### Finding the biaxial strain in the (001) plane that sets the band gap of K3TeF (Pm-3m)

For K3TeF (Pm-3m), the biaxial strain in the (001) plane is changed until the band gap is 2.518 eV, within 0.010 eV. All runs are done with PBEsol in VASP. Only the values -2.4, -1.2, 0, +1.2 and +2.4 % can be sampled in the calculations.

A first run at 0 % yields 2.452 eV. The value is too low. With one run, the direction is not yet known. A second run at −2.4 % gives 2.520 eV. This result lies close enough to the target of 2.518 eV. The search stops after two runs. The runs, interpolated, place an exact 2.518 eV at about −2.33 %.